Dependence of the mean nearest-neighbour distance of Li2MnN2 (P-3m1) on strain along [1-100] under uniaxial stress

The question is which strain along [1-100] under uniaxial stress brings the mean nearest-neighbour distance of Li2MnN2 (P-3m1) to 1.9432 Å, within 0.0010 Å. It is answered by LAK calculations carried out with VASP 6.6.1. Runs are available at -1.5, -0.75, 0, +0.75 and +1.5 % and at no intermediate or further settings.

The first calculation is done at 0 % and gives 1.9601 Å. So far the result is too high. From physics, stretching a crystal usually moves its atoms apart. Accordingly, -0.75 % was run next, and it gave 1.9516 Å. A linear estimate from the last two results gives about -1.49 %. The closest setting that can be used is -1.5 %, and it gives 1.9437 Å. This is within the tolerance, so the search ends after three runs.